The maximum instantaneous d-shell moment of crystals that contain oxygen and the closest match to a target

The task is to find, among 12 crystals that contain oxygen, one with a maximum instantaneous d-shell moment of 2.944 μB within 0.080 μB. Candidates are calculated one by one with PBEsol+DMFT in w2dynamics 1.1.5 on the bands of Quantum ESPRESSO 7.5. All structures come from an earlier relaxation with HSE06. DMFT describes the paramagnet at 600 K.

The table gives the maximum lasting d-shell moment of the candidates, known from earlier calculations.

| candidate | structure | max. lasting moment of a d shell (μB) |
|---|---|---|
| La2MgMnO6 | R-3 | 2.919 |
| Ca2ScRuO6 | Fm-3m | 2.284 |
| La2MnCdO6 | R-3 | 2.968 |
| MgVO3 | Cmcm | 1.011 |
| SrNiO3 | P6_3mc | 0.004 |
| MoO2 | fluorite | 1.869 |
| NbAlO4 | C2/m | 0.000 |
| NiWO4 | P2/c | 1.852 |
| TiZnO3 | R3c | 0.032 |
| CoSnO3 | R-3 | 2.888 |
| Ba2LaRuO6 | R-3 | 2.389 |
| Ca2AlRuO6 | Fm-3m | 2.238 |

Among crystals that contain oxygen, a larger maximum lasting d-shell moment has mostly gone with a larger maximum instantaneous d-shell moment in earlier results, and the search uses this as a guide.

1. First comes NiWO4. Its maximum instantaneous d-shell moment is 1.896 μB.
2. This is too low, so the next candidate has a larger maximum lasting d-shell moment: La2MgMnO6, at 2.919 μB. It gives 3.122 μB.
3. A straight line through the last two results puts the target at a maximum lasting d-shell moment of about 2.764 μB. Of the crystals left, CoSnO3 comes nearest (2.888 μB) and gives 2.909 μB.

At 2.909 μB, CoSnO3 reaches the target of 2.944 μB, after three runs.